Which of 11 crystals that contain iridium has a density of states near the Fermi level within 0.02 states/eV per atom of 0.55 states/eV per atom? Candidates are calculated one by one with rev-vdW-DF2 in VASP.

The following table gives the known mean atomic mass of each candidate.

```json
[
  {"candidate": "MgIrAs2", "structure": "R3m", "mean atomic mass (u)": 92},
  {"candidate": "NiIrSiGe", "structure": "Pm", "mean atomic mass (u)": 88},
  {"candidate": "IrRu2", "structure": "CdI2 type", "mean atomic mass (u)": 131},
  {"candidate": "Sc2CoIrO6", "structure": "P4mm", "mean atomic mass (u)": 44},
  {"candidate": "IrTe2", "structure": "CdI2 type", "mean atomic mass (u)": 149},
  {"candidate": "Al3NiCuIr", "structure": "P4mm", "mean atomic mass (u)": 66},
  {"candidate": "CoIrBi2O6", "structure": "P4mm", "mean atomic mass (u)": 77},
  {"candidate": "IrO2", "structure": "rutile", "mean atomic mass (u)": 75},
  {"candidate": "Ni2Ir2SiGe", "structure": "P4mm", "mean atomic mass (u)": 100},
  {"candidate": "IrTeO", "structure": "P3m1", "mean atomic mass (u)": 112},
  {"candidate": "IrRu", "structure": "WC type", "mean atomic mass (u)": 147}
]
```

For crystals that contain iridium, earlier results link a higher mean atomic mass with a higher density of states near the Fermi level in most cases. Candidates are picked on that basis.

1. The first candidate is IrO2, with a density of states near the Fermi level of 0.51 states/eV per atom.
2. The result is too low, so the next candidate has a higher mean atomic mass: CoIrBi2O6, at 77 u. It gives 0.56 states/eV per atom.

The value falls inside the tolerance. This is the crystal the search was for.